A crystal with the wanted bulk modulus among crystals that contain phosphorus

The question was which of these 8 crystals that contain phosphorus has a bulk modulus of 69.21 GPa, give or take 1.00 GPa. I ran the candidates one by one with PET-MAD-S 1.6 in UPET. The table lists the mean nearest-neighbour distance of every candidate. These values come from earlier calculations.

| candidate | structure | mean nearest-neighbour distance (Å) |
|---|---|---|
| Al4PN3 | Pm | 1.9506 |
| Zn2Cu2SiSn3P8 | C2 | 2.3283 |
| Al6P5N | P31m | 2.1803 |
| Al8SbAs3P4 | R3m | 2.4114 |
| Al7Sb2As4P | R3m | 2.4728 |
| Al6Sb3As2P | Cm | 2.4947 |
| Li2PbSbP | P4mm | 2.6862 |
| BeCdSn2P4 | I-4 | 2.3364 |

Earlier results for crystals that contain phosphorus show that those with a larger mean nearest-neighbour distance mostly have a lower bulk modulus. I used that to pick the next candidate.

First up was Li2PbSbP. The result was 37.40 GPa.

That is too low, so I picked a crystal with a smaller mean nearest-neighbour distance: Al6Sb3As2P, at 2.4947 Å. It gave 59.55 GPa.

The last two results, on a straight line, call for a mean nearest-neighbour distance near 2.4112 Å. Among the remaining crystals, Al8SbAs3P4 is closest with 2.4114 Å. Its result was 69.10 GPa.

That matches 69.21 GPa within the tolerance. This is the one. It took three runs.